## Which share of P replaced by N yields the wanted lattice parameter c for Al2AsP (P3m1)

The lattice parameter c of Al2AsP (P3m1) should come to 6.288 Å, within 0.030 Å. The share of P replaced by N that achieves this is sought with PBE in VASP. The available settings are 0, 33.3, 66.7 and 100 %, and nothing in between can be run.

Run one: 100 %, giving 5.962 Å.

Already at an end of the range, the first run gave a value that is too low. That leaves settings on one side only. Next is 33.3 %, which gives 6.270 Å.

Here the search ends, since the result is within the tolerance.